Which of 9 crystals of three elements has a formation energy of -2.45 eV/atom, within 0.10 eV/atom? We calculate the formation energy with PBE in Quantum ESPRESSO, one candidate at a time. We already know the mean atomic mass of all candidates, as the following table shows.

\begin{tabular}{lr}
\hline
candidate & mean atomic mass (u) \\
\hline
CaBe3O4 (Amm2) & 16.4 \\
CdIr3N (Pm-3m) & 140.6 \\
HfTiW4 (F-43m) & 160.3 \\
Si3Sn2Pb3 (R3m) & 117.9 \\
Li3PO4 (Pnma) & 14.5 \\
CaNi2O4 (I4\_1/a) & 31.6 \\
Ni2PI (Cm) & 68.8 \\
MgCd2Br6 (P-3m1) & 80.9 \\
Ga6InSb7 (R3m) & 99.0 \\
\hline
\end{tabular}

We can use what earlier results tell us about crystals of three elements. In these, the ones with a higher mean atomic mass mostly also have a higher formation energy, and this steers the search.

1. The search opens with Si3Sn2Pb3, whose calculated formation energy is 0.33 eV/atom.
2. The result is above the target. We therefore move to a lower mean atomic mass and try Li3PO4 (14.5 u), which gives -2.41 eV/atom.

This crystal matches the target of -2.45 eV/atom, so the search ends after two runs.